The aim here is to find the strain along [110] under uniaxial stress that gives AlInP2 (P-4m2) a volume per atom of 22.65 Å³, within 0.01 Å³. All runs use PBEsol, in VASP 6.6.1. Values can be obtained at -1.6, -0.8, 0, +0.8 and +1.6 %, but not in between.

At 0 %, the first run gives 22.75 Å³. The next run uses −1.6 % and gives 22.64 Å³. This choice follows from the last result, which was too high, and from the fact that stretching a crystal usually gives it more volume. The result is close enough to the target. The search took two runs.